Problem: find the strain along [111] under uniaxial stress for which the volume per atom of Be2C (antifluorite) equals 6.737 Å³ within a tolerance of 0.008 Å³. Calculations use r2SCAN in VASP. Consider only -2.25, -1.5, -0.75 and 0 %, since runs at any other setting are not possible here.

Start with −0.75 %. The result is 6.717 Å³.

With the value too low, the next setting is chosen on the side indicated by the fact that stretching a crystal usually gives it more volume. This is 0 %, and the result is 6.756 Å³.

The search ends without a setting that meets the target 6.737 Å³. The results for the neighbouring settings −0.75 % and 0 % bracket it, yet both lie outside the tolerance. Setting 0 % comes closest, with 6.756 Å³. By linear interpolation, the target would be reached at about −0.37 %.